The question was which of 13 crystals of space group Pm had an effective electron mass of 1.19 mₑ, within 0.03 mₑ. It was answered by PBE calculations in SIESTA, one candidate after another. Values of the minimum direct gap were available from earlier calculations for all candidates. They are collected in the table below.

```
candidate   minimum direct gap (eV)
LaYH2O4                         4.0
LuYSc2O6                        3.3
BaZr2PbO6                       3.5
Zn3HgSeS3                       0.8
MgZnO2                          1.8
Al2GaInN4                       1.7
MgZn2CdTe4                      1.3
Ta3SbO10                        1.5
CaZn2CdO4                       1.0
Sr2SeSO6                        3.5
Mg3HgSeS3                       1.5
MgZn2CdSe4                      1.3
La2LuYO6                        4.1
```

Candidates were chosen using a trend seen in earlier results for crystals of space group Pm, where a larger minimum direct gap mostly came with a larger effective electron mass.

1. The first candidate was LaYH2O4, with an effective electron mass of 0.54 mₑ.
2. The result was below the target, and the next candidate was chosen with a larger minimum direct gap. This was La2LuYO6 (4.1 eV), which gave 1.18 mₑ.

This was the crystal that had been looked for, and the search ended after two runs.